Calculations with SevenNet-l3i5, performed in SevenNet, are used to locate the strain along [100] under uniaxial stress at which Ba3Ti2TaO9 (P4/mmm) has a volume per atom of 13.60 Å³, within 0.01 Å³. Within this study, a crystal can be computed at -4.5, -3, -1.5 and 0 % only.

A first calculation at -1.5 % yields 13.52 Å³.

It is well established that stretching a crystal usually gives it more volume. As the current result was too low, the setting 0 % was the sensible next choice, and it returned 13.60 Å³. The result falls within the tolerance, which concludes the search.